For TiW (Cmmm), the strain along [010] under uniaxial stress giving a transverse strain of −1.07 %, with a tolerance of 0.10 %, was searched for. The calculations were carried out at the r2SCAN level using VASP. No runs can be carried out except at -3, -1.5, +1.5 and +3 %.

At −3 %, a value of 1.05 % was obtained in the first run. So far the result is too high. It is known that a crystal that is stretched in one direction usually shrinks across it. Accordingly, −1.5 % is chosen as the next setting, and 0.51 % is obtained. A straight line through the last two runs reaches the target at about +2.9 %. The nearest available setting, +3 %, was used next and gave −1.04 %. The target of −1.07 % is thus met within the tolerance, and the search is ended after three runs.

The complete sequence of runs is given in the following table.

```
strain (%)  transverse strain (%)
−3                           1.05
−1.5                         0.51
3                           −1.04
```